## Finding the biaxial strain in the (001) plane that gives Cr6CdGe (Pm-3) the wanted density

At what biaxial strain in the (001) plane does Cr6CdGe (Pm-3) reach a density of 8.153 g/cm³, within 0.010 g/cm³? To find out, I run calculations with MACE-MPA-0 in MACE. Runs are possible only at the following settings: -1.6, -0.8, 0, +0.8 and +1.6 %.

First run: at 0 %, the value is 8.007 g/cm³. So far the result is too low. It is known that stretching a crystal usually lowers its density. That points to -0.8 % as the next setting, and it gives 8.077 g/cm³. Linearly, the last two runs point to about -1.67 %. The run at -1.6 %, as close as the settings allow, gives 8.155 g/cm³. This lies within the tolerance of the target, so the search ends here.